I searched for the shear strain between [001] and [110] that gives AlAs (zinc blende) a minimum direct gap of 1.705 eV, accepting a deviation of 0.010 eV. All runs used PBE with GPAW. No settings other than 0, +1.5, +3 and +4.5 % can be used for the runs.

At 0 %, the calculation gives 1.770 eV. An extreme setting was used first, and the value it produced is too high. The remaining options are all on one side, so the next run is at +3 %, with the result 1.626 eV. A straight line through the last two runs reaches the target at about +1.4 %. The nearest available setting is +1.5 %, which gave 1.704 eV. This meets the target within the tolerance. The search is complete after three runs.